# Crystals that contain arsenic with a desired effective electron mass

This search identifies, among 11 crystals that contain arsenic, a crystal whose effective electron mass equals 0.47 mₑ within 0.03 mₑ, calculating one candidate at a time (WC, Quantum ESPRESSO 7.5). Structures were relaxed beforehand with PBE. From earlier calculations, the candidates have the following band gaps:

| candidate | band gap (eV) |
|---|---|
| Al2SbAs (Pmc2_1) | 0.8 |
| Al4AsP3 (Amm2) | 1.2 |
| AlIn2AsP2 (P3m1) | 0.4 |
| Al4SbAs2P (Pm) | 0.7 |
| BiAsO4 (Cmcm) | 1.8 |
| AlGa2AsP2 (P3m1) | 1.1 |
| Al4As3P (Amm2) | 1.2 |
| CsTlAs2F12 (P-1) | 4.8 |
| MgSiAs2 (Pna2_1) | 1.3 |
| RuAs2 (Pnnm) | 0.5 |
| Al2SbAs (P-4m2) | 1.0 |

Earlier results for crystals that contain arsenic show that a larger band gap mostly goes with a larger effective electron mass, which guides the choice.

The calculation begins with Al4As3P and yields 0.30 mₑ. Too low. A larger band gap is needed, so BiAsO4 (band gap 1.8 eV) is calculated, giving 0.49 mₑ. This crystal meets the target of 0.47 mₑ, ending the search after two runs.